Here I try to find, out of 11 films with (001) faces, one whose work function is 4.519 eV within 0.100 eV. Each candidate is calculated separately with rev-vdW-DF2 in CP2K. I list below the mean nearest-neighbour distance of each candidate, as known from earlier calculations.

| candidate | crystal structure | film | mean nearest-neighbour distance (Å) |
|---|---|---|---|
| TiTaNbGe6(001) | – | 14 Å, Ti at the surface | 2.63 |
| Zr2N(001) | rutile | 6.6 Å | 2.15 |
| ZrTi2N3(001) | Immm | 9.3 Å | 2.10 |
| Cu4PbSb(001) | – | 12 Å, Pb at the surface | 2.63 |
| Au3Sn8Bi4(001) | – | 10 Å, Bi at the surface | 2.86 |
| ZrHfN2(001) | I4_1/amd | 4.6 Å | 2.20 |
| Cu4GeSb(001) | – | 12 Å, Ge at the surface | 2.58 |
| TaNbWGe6(001) | – | 14 Å, W at the surface | 2.61 |
| HgPbS2(001) | – | 12 Å, Hg at the surface | 2.82 |
| IrGe(001) | Pnma | 9.4 Å | 2.49 |
| VPt2(001) | Immm | 4.2 Å | 2.72 |

Among films with (001) faces, those with a larger mean nearest-neighbour distance have mostly shown a larger work function in earlier results. I relied on this when selecting candidates.

I start with ZrHfN2(001), whose work function comes out at 3.057 eV.

That is too low, so I take a crystal with a larger mean nearest-neighbour distance next: TiTaNbGe6(001), with 2.63 Å. It gives 4.462 eV.

It matches the target of 4.519 eV, so the search ends with this crystal.